The question for NiO2 (single layer) is at which biaxial strain in its plane its band gap reaches 1.109 eV, within 0.010 eV. We answer it with PBEsol calculations in GPAW 26.7.0. The available settings are -1.5, 0, +1.5 and +3 %, and any answer must come from this list.

At 0 %, the starting point, the result is 1.292 eV.

The value is above the target. With only one point we cannot yet see the direction, so the next run was at +1.5 %, giving 1.198 eV.

The last two runs define a straight line that crosses the target at about +2.9 %. At +3 %, the closest setting we can use, the result is 1.106 eV.

That result falls inside the tolerance, and the search ends after three runs.